Finding the share of Y replaced by Lu at which YPtSb (half-Heusler) reaches the wanted entropy at 298 K

I search for the share of Y replaced by Lu that gives YPtSb (half-Heusler) an entropy at 298 K of 38.65 J/(K·mol of atoms), within 0.09 J/(K·mol of atoms). The runs use PBEsol in VASP 6.6.1. Keep in mind that the setup allows 0, 25, 50, 75 and 100 % and nothing else.

My first run is at 50 %. It gives 39.28 J/(K·mol of atoms).
The value lies above the target. To find the direction, I add a run at 100 %, which gives 40.22 J/(K·mol of atoms).
A straight line through the last two runs reaches the target at about 16 %. The nearest setting available is 25 %, and it gives 38.84 J/(K·mol of atoms).
The last step goes the right way but not far enough, so I move on to 0 %. It gives 38.38 J/(K·mol of atoms).
Although 38.65 J/(K·mol of atoms) falls between the results for the neighbouring settings 0 % and 25 %, neither of them comes within the tolerance, so the search ends without a match. Of the two, 25 % comes closest with 38.84 J/(K·mol of atoms), and interpolating linearly between them puts the target near 15 %.

For reference, this table collects every run from the text above, in the order in which I ran them.

| share replaced (%) | entropy at 298 K (J/(K·mol of atoms)) |
|---|---|
| 50 | 39.28 |
| 100 | 40.22 |
| 25 | 38.84 |
| 0 | 38.38 |